Which biaxial strain in the (0001) plane gives AlGaCu2O4 (P-3m1) a density of 6.02 g/cm³, within 0.01 g/cm³? Calculations with PBEsol in VASP 6.6.1 settle this. The workflow accepts only -3, -2, -1 and 0 % as settings, so the answer has to come from this list.

We start at 0 % and get 5.73 g/cm³. With the value too low, we turn to -1 %, because stretching a crystal usually lowers its density. This run gives 5.82 g/cm³. Fitting a straight line to the last two runs puts the target near -3.2 %. We take -3 %, the closest setting, which yields 6.02 g/cm³. The result falls within the tolerance, and we stop after three runs.

The table below lists every run described above, in the order we made them.

| strain (%) | density (g/cm³) |
|---|---|
| 0 | 5.73 |
| -1 | 5.82 |
| -3 | 6.02 |